### A target formation energy among crystals that contain gallium

Calculations with r2SCAN in the unnamed plane-wave code are used, one candidate at a time, to find which of 10 crystals that contain gallium has a formation energy of −1.2277 eV/atom to within 0.0900 eV/atom. Earlier calculations give the volume per atom of each candidate, as listed below.

| candidate | structure | volume per atom (Å³) |
|---|---|---|
| Al2GaIn3N6 | P31m | 13.09 |
| TaGaO4 | P2/c | 10.60 |
| ScAlGa2O6 | R3 | 9.80 |
| Ga3In4AsP6 | Cm | 23.64 |
| Y3Ga2InN6 | P3m1 | 15.49 |
| Al2GaSb2As | Imm2 | 27.04 |
| LiGaAs | P6_3/mmc | 17.13 |
| Ca3Ga8 | Immm | 21.23 |
| Ga3BP3N | Cm | 15.81 |
| Sc4AlGa2InN8 | P2/m | 10.82 |

As earlier results for crystals that contain gallium show, those with a larger volume per atom tend to have a higher formation energy, which serves as a guide in choosing candidates. Starting with LiGaAs, the calculation gives −0.3299 eV/atom. Since the value is too high, a crystal with a smaller volume per atom is chosen next. This is Sc4AlGa2InN8, with 10.82 Å³, and it gives −1.2042 eV/atom. Here the tolerance is met, and this crystal is the one that was looked for.